Finding the pressure at which Cd3BiAs2N (P-6m2) reaches a set lattice parameter c

I search for the pressure that gives Cd3BiAs2N (P-6m2) a lattice parameter c of 10.9313 Å (tolerance 0.0100 Å), calculating with LDA in VASP 6.6.1. My calculations are restricted to 0, 1.5, 3, 4.5 and 6 GPa, so the answer has to come from those runs.

I start at 3 GPa, which gives 10.8774 Å. The last result is too low, and pressure usually shortens the lattice parameters. I therefore chose 1.5 GPa as the next setting. Result: 10.9332 Å. This is close enough to 10.9313 Å, and the search ends.